The task is to find the pressure at which the Grüneisen parameter of LuNiSb (half-Heusler) reaches 1.584, within 0.006. Each run is a PBEsol calculation in VASP 6.6.1. Only the settings 0, 2, 4 and 8 GPa are supported for runs.

Starting at 0 GPa, the run returns 1.645.
With the first run at an end of the range and its value too high, only one direction is left to explore. The workflow continues with 2 GPa: 1.615.
The linear estimate from the last two runs is about 4.1 GPa. The run at 4 GPa, the closest available setting, gives 1.582.
The result matches the target 1.584 within the tolerance, so no further runs are needed.